**The minimum direct gap of crystals that contain bismuth and a search for a chosen value**

This search asks which of 14 crystals that contain bismuth reaches a minimum direct gap of 1.510 eV, within 0.080 eV. We use PBE in VASP and calculate one candidate at a time.

Before starting, it helps to look at the formation energy of the candidates, which earlier calculations have already provided.

\begin{tabular}{lrr}
\hline
candidate & structure & formation energy (eV/atom) \\
\hline
VBi2SbO8 & I-4 & -1.62 \\
Ba2BiSbO6 & R-3 & -2.04 \\
TaBiSe4 & I4\_1/a & -0.34 \\
NaBiSeS & I4\_1md & -0.70 \\
Al3B3Bi2SbAs3 & Cm & 0.13 \\
BaNaHfBiO6 & F-43m & -2.22 \\
NaBiSeS & R3m & -0.74 \\
Bi3SbO7 & P-1 & -1.34 \\
LuSc2BiO6 & R32 & -2.83 \\
LiBiO2 & P6\_3/mmc & -1.35 \\
La2AlBiO6 & P-6m2 & -2.70 \\
ScBi3O6 & P-3m1 & -1.59 \\
Cs3KAg2Bi2 & Pm & -0.33 \\
BiSbO4 & I4\_1/a & -1.29 \\
\hline
\end{tabular}

For crystals that contain bismuth, earlier results show that the formation energy and the minimum direct gap mostly move in opposite directions, so that a higher formation energy goes with a smaller minimum direct gap. We used this trend to pick the next candidate.

We start with Ba2BiSbO6. Its minimum direct gap is 2.591 eV. We need to bring the value down, so the next crystal should have a higher formation energy. We pick NaBiSeS (R3m) (-0.74 eV/atom) and get 1.478 eV. That matches the target of 1.510 eV, and so this crystal is the one sought. The search took two runs in total.